Among 9 phosphorus-doped crystals, one with a maximum gap near the Fermi level of 1.5 eV to within 0.1 eV is sought. Candidates are calculated one after another, using PBE+D3(BJ) in VASP 6.6.1.

Earlier calculations give the following values of change in volume per atom for the candidates.

| candidate | crystal structure | defect | change in volume (%) |
|---|---|---|---|
| Bi3SbTe6 | R3m | P-doped, cell of 30 atoms | -2.17 |
| WMoSe4 | Pmma | P-doped, cell of 24 atoms | -1.48 |
| Sc2BiSbTe2Se4 | P1 | P-doped, cell of 30 atoms | -2.23 |
| HfSnO4 | P-3m1 | P-doped, cell of 24 atoms | 7.43 |
| W3MoSe8 | Pmm2 | P-doped, cell of 24 atoms | -1.33 |
| W2TeS3 | P3m1 | P-doped, cell of 24 atoms | -0.68 |
| Ti2CO2 | I-4m2 | P-doped, cell of 25 atoms | -0.20 |
| WMoSe2S2 | P-6m2 | P-doped, cell of 24 atoms | -0.90 |
| Al4TeSeS2 | P3m1 | P-doped, cell of 32 atoms | -0.91 |

Earlier results show that for phosphorus-doped crystals the maximum gap near the Fermi level is mostly larger when the change in volume per atom is larger. The choice of candidates follows this trend.

The search begins with P-doped WMoSe2S2, which gives 0.5 eV.

The result is too low. The next candidate therefore has a larger change in volume per atom: P-doped HfSnO4, at 7.43 %, which gives 1.5 eV.

The value is within the tolerance of the target, so this is the crystal that was looked for, and two runs were needed.